Task: find the shear strain between [001] and [010] that gave BaTiO3 (Amm2) a band gap of 1.996 eV, to within 0.007 eV. The calculations were done with PBEsol in VASP. Runs could be carried out only at 0, +0.75, +1.5 and +2.25 %, so the search was restricted to these settings.

At +2.25 %, the first calculation gave 1.937 eV.

With the first run at the end of the available range and its result too low, every remaining candidate lay on one side. We took +1.5 % next and obtained 1.997 eV. This was within the tolerance of the target, and the search ended after two runs.